### The effective hole mass of crystals of four elements and a search for a target value

Here we search 12 crystals of four elements for an effective hole mass of 1.112 mₑ. The tolerance is 0.030 mₑ. We calculate one candidate after the other with r2SCAN+D4 in VASP. The structures used here come from an earlier relaxation with PBEsol. Earlier calculations give the minimum direct gap of each candidate. Here they are.

```
candidate	minimum direct gap (eV)
Li6HS2I (C2)	4.25
LiBePS4 (I-4)	3.34
AlGaIn2O6 (R3)	3.04
Al2Ga2AsP3 (Pm)	1.74
Zn2Cd3Se2S3 (Cm)	1.56
Al2GaInSb4 (Pmm2)	0.96
Mg2ZnCdO4 (P4mm)	2.77
CaZnCd2O4 (Amm2)	0.95
AlGa2BN4 (P-42m)	3.37
NaSbSeO (R3m)	2.05
CuSbSeO (R3m)	1.19
Cs2IBrO6 (Cm)	3.47
```

Among crystals of four elements, a larger minimum direct gap mostly goes with a larger effective hole mass, according to earlier results. That helps us pick the next candidate.

First up is AlGaIn2O6, with an effective hole mass of 1.886 mₑ.

This is too high, so we go to a crystal with a smaller minimum direct gap. That is CuSbSeO, with 1.19 eV. Its result is 0.474 mₑ.

The linear estimate from the last two results is a minimum direct gap of about 2.03 eV. NaSbSeO, at 2.05 eV, is the nearest one left. Its result is 1.111 mₑ.

This is the crystal we were looking for.